Among 13 crystals that contain barium, one with a minimum direct gap of 3.145 eV, within 0.200 eV, is sought. Calculations use HSE06@PBE in GPAW 26.7.0, one candidate per run. The geometries used here come from an earlier relaxation with PBEsol.

The mean atomic mass of each candidate is already known and is listed below.

| candidate | structure | mean atomic mass (u) |
|---|---|---|
| BaZrSeO2 | P4/mmm | 67.90 |
| K2BaS2 | P-3m1 | 55.93 |
| Ba3SrTaNbS9 | P3m1 | 70.80 |
| BaLiP | P-62m | 58.41 |
| BaSr3HF7 | Amm2 | 44.52 |
| Ba2SO | R-3m | 80.68 |
| BaCaHfSnO6 | F-43m | 57.06 |
| Cs2BaSnBr5Cl | Amm2 | 95.68 |
| Ba2ZnWO6 | Fm-3m | 61.99 |
| Ba3SrTe4 | Pm-3m | 126.25 |
| BaSn2PbO6 | Amm2 | 67.79 |
| BaWO4 | I4_1/a | 64.19 |
| BaCaZr2O6 | Amm2 | 45.59 |

For crystals that contain barium, earlier results show that those with a higher mean atomic mass mostly have a smaller minimum direct gap. The next candidate is chosen on this basis.

Candidate 1: BaWO4. Result: 6.503 eV.

The last value is too high. Moving to a higher mean atomic mass, the next candidate is Cs2BaSnBr5Cl, with 95.68 u. It gives 2.556 eV.

The last value is too low. Moving to a lower mean atomic mass, the next candidate is Ba2SO, with 80.68 u. It gives 3.175 eV.

This crystal is the one sought. The search is complete.